Which biaxial strain in the (0001) plane gives CaAgAs (P-62m) a strain normal to the plane of 0.63 %? We accept any result within 0.10 %. To find out, we run PBE+D3(BJ) calculations in CP2K 2026.2. Only the following settings can be chosen for a run: -1.6, -0.8, +0.8 and +1.6 %.

The first run is at +0.8 %. It gives −0.56 %. The current value is too low. Here the physics helps, since a crystal that is stretched in a plane usually gets thinner across it. The next setting is therefore −0.8 %. It gives 0.57 %. We have hit the target within the tolerance. The search is over.